For ScAlO3 (R3m), find the strain along [11-20] under uniaxial stress at which the minimum direct gap comes to 7.408 eV within 0.004 eV. Each run is a calculation with GLLB-SC in GPAW. All structures come from an earlier relaxation with PBEsol, a different method. Results can be obtained for -2, -1, 0, +1 and +2 %, and for no other settings.

The first run, at +2 %, gives 7.321 eV.

Result of the first run: too low, at an extreme setting. That leaves the settings on one side only. Next: +1 %, which gives 7.335 eV.

The last step went the right way but not far enough, so the next run is at 0 %, further on. It gives 7.364 eV.

The value moved toward the target without reaching it. Going further, to −2 %, gives 7.410 eV.

The search therefore ends here, after four runs, with a result close enough to 7.408 eV.

For exactly 7.408 eV, interpolation between the runs suggests about −1.91 %.

The table below collects every run from the steps above, in the order they were carried out.

```
strain (%)  minimum direct gap (eV)
2                             7.321
1                             7.335
0                             7.364
−2                            7.410
```